**Finding the strain along [001] under uniaxial stress that gives NiPt3Si3Ge (Pm) a target mean nearest-neighbour distance**

For NiPt3Si3Ge (Pm), we look for the strain along [001] under uniaxial stress giving a mean nearest-neighbour distance of 2.399 Å, accepting results within 0.001 Å. The calculations use r2SCAN in VASP. Only the settings 0, +1, +2 and +3 % are available for runs in this workflow.

The first run, at +3 %, gives 2.410 Å. Because stretching a crystal usually moves its atoms apart and the current value is too high, the workflow selects +2 % as the next setting. It returns 2.407 Å.

The last two runs, joined by a straight line, point to about -0.7 %. Running at the nearest available setting, 0 %, gives 2.399 Å. This lies within the tolerance, so the search ends.